Solving for pressure: the density of SrCaTi2O6 (I-42m)

For SrCaTi2O6 (I-42m), we search for the pressure at which the density equals 4.744 g/cm³ within 0.007 g/cm³. All runs use PET-MAD-S 1.6+D3(BJ) in UPET. Only 0, 2, 4 and 6 GPa are available as settings for the runs.

We start at 0 GPa and obtain 4.645 g/cm³. We know that pressure raises the density. With the current value too low, this points to 2 GPa, which yields 4.696 g/cm³. The last two runs, joined by a straight line, reach the target near 3.9 GPa. The run at 4 GPa, the nearest setting, returns 4.745 g/cm³. This matches the target 4.744 g/cm³ within the tolerance, so no further run is needed. The search uses three runs.